Objective: find the share of As replaced by Sb at which the band gap of Tl3AsS3 (R3m) reaches 1.34 eV, within 0.02 eV. Method: PBE calculations in SIESTA 5.4.2. The accessible settings are limited to 0, 33.3, 66.7 and 100 %.

Run 1 at 100 %: 1.57 eV. The first run used an end setting of the range and the result was too high. Only settings on one side remain. The next run uses 66.7 %, which gives 1.48 eV. By a linear estimate, the target lies at about 15 %. Running at the nearest available setting, 0 %, gives 1.20 eV. The last two runs, joined by a straight line, give an estimate of about 33 %. The next run is at 33.3 %, the nearest setting available, and gives 1.33 eV. This is within tolerance of the target, and the search ends.